Which biaxial strain in the (100) plane gives ZrSnPb2O6 (Amm2) the wanted volume per atom

This entry searches for the biaxial strain in the (100) plane at which ZrSnPb2O6 (Amm2) has a volume per atom of 13.957 Å³, within 0.030 Å³. All runs use PBEsol in VASP. Runs are available only at -3, -2, -1 and 0 %.

Starting at 0 % gives 14.145 Å³. So far the value is too high. The search moves to -1 % because stretching a crystal usually gives it more volume. Result: 13.949 Å³.

That is close enough to 13.957 Å³. Search done after two runs. For exactly 13.957 Å³, interpolation between runs gives about -0.96 %.